Which of 14 crystals of space group P4/mmm that contain nitrogen has a shear modulus of 163.0 GPa, within 5.0 GPa? The shear modulus is calculated for one candidate at a time with PBEsol in VASP. For each candidate, the formation energy is known from earlier calculations. The values follow.

```
candidate  formation energy (eV/atom)
TaPbNO2                         -1.63
LuTiN2                          -1.86
CaMg2SbN                        -0.84
CaMg2BiN                        -0.76
YInN2                           -0.84
ScGaN2                          -1.04
TiRuCN                          -0.28
Ga3InN4                         -0.04
HfNbN2                          -1.60
CaMg2AsN                        -0.91
BaNa2NCl                        -0.73
Cd3BN3                           0.15
ZrInN2                          -0.74
CaMg2PN                         -0.89
```

Earlier results for crystals of space group P4/mmm that contain nitrogen show that a higher formation energy mostly goes with a lower shear modulus. This guides the choice of candidates.

1. The search starts with YInN2. The result is 107.9 GPa.
2. The result is below the target. The next candidate should have a lower formation energy. HfNbN2, at -1.60 eV/atom, gives 163.3 GPa.

That is close enough to 163.0 GPa. This crystal is the one looked for.